# Searching crystals that contain tungsten for a wanted density of states near the Fermi level

This entry follows a search through 12 crystals that contain tungsten for a density of states near the Fermi level of 0.42 states/eV per atom, within 0.02 states/eV per atom. Each candidate is calculated in turn with PBEsol, using FLEUR. For the structures, we relied on a prior relaxation with r2SCAN. Here is the mean atomic mass of every candidate, known beforehand:

\begin{tabular}{lr}
\hline
candidate & mean atomic mass (u) \\
\hline
TaNb2Al2W3 (C2) & 121.53 \\
TiWGe2 (Pmm2) & 94.24 \\
Cu2W (P6/mmm) & 103.64 \\
CoIrRuW (Pmmm) & 134.02 \\
Ta3W5 (Im-3m) & 182.76 \\
WN (wurtzite) & 98.92 \\
BaWO3 (cubic perovskite) & 73.83 \\
VWGe4 (C2/m) & 87.55 \\
WMo (Cmme) & 139.90 \\
IrWO4 (Cmmm) & 73.34 \\
Zr3WN4 (P-6m2) & 64.19 \\
WAs2 (I4/mcm) & 111.23 \\
\hline
\end{tabular}

In earlier results for crystals that contain tungsten, the ones with a higher mean atomic mass have mostly had a higher density of states near the Fermi level too. We use this to pick the next candidate.

We start with Cu2W, which gives 0.90 states/eV per atom.

Too high. We move to a lower mean atomic mass and try Zr3WN4 (64.19 u), which gives 0.41 states/eV per atom.

That matches the target of 0.42 states/eV per atom, so the search ends here.